## A search over strain along [100] under uniaxial stress for a chosen volume per atom of NbAlO4 (C2/m)

To find the strain along [100] under uniaxial stress at which NbAlO4 (C2/m) had a volume per atom of 12.061 Å³, within 0.004 Å³, a series of PET-OMat-S+D3(BJ) calculations was run in UPET. Runs could be performed only at -0.5, 0, +0.5 and +1 %.

The search began at 0 %, which gave 12.034 Å³. At this stage the result was too low. It is known that stretching a crystal usually gives it more volume, so the search moved to +0.5 %. There the value was 12.062 Å³. Since this fell within the tolerance, the search stopped after two runs. According to an interpolation between the runs, exactly 12.061 Å³ corresponded to about +0.482 %.